We seek the pressure that brings the volume per atom of TiSi2C3 (P3m1) to 10.33 Å³. The tolerance is 0.05 Å³. Calculations use PET-MAD-S 1.6 in UPET. Calculations are available only at 0, 5, 10, 15 and 20 GPa.

A first run at 0 GPa yields 10.90 Å³. So far the value is too high. The next setting is 5 GPa, chosen because pressure lowers the volume per atom. It gives 10.61 Å³. A straight line through the last two runs reaches the target at about 9.8 GPa. The nearest available setting is 10 GPa. It gives 10.36 Å³. The target is reached within the tolerance. In total, three runs were made.